**On the share of Ag replaced by Pd required for a given density in Ag (fcc)**

This page records a search for the share of Ag replaced by Pd that brings the density of Ag (fcc) to 11.821 g/cm³ (tolerance 0.060 g/cm³), using LDA as implemented in Quantum ESPRESSO. Results can be obtained at 0, 25, 50, 75 and 100 %, but not at intermediate or further settings.

The value obtained at 0 %, the starting point, is 11.170 g/cm³. The value from the first run, taken at an end of the range, was too low. Since the search cannot go further in that direction, it proceeds to 25 %, where the value is 11.508 g/cm³. A straight line through the last two runs reaches the target at about 48 %. The nearest available setting, 50 %, gives 11.832 g/cm³. This agrees with the target of 11.821 g/cm³ within the tolerance, and the search ends after three runs.